Which biaxial strain in the (110) plane brings the density of Li2Fe2AsP (P4mm) to 4.500 g/cm³, give or take 0.010 g/cm³? The answer comes from PBEsol calculations in VASP. Results are available for 0, +1, +2 and +3 %, and nowhere in between.

The first run, at 0 %, gives 4.739 g/cm³. It is known that stretching a crystal usually lowers its density. With the current value too high, the next setting is +2 %, and it gives 4.582 g/cm³. Following a straight line through the last two points, the target should be reached near +3.0 %. At +3 %, the closest available setting, the result is 4.505 g/cm³. This is within the tolerance, so the search ends here.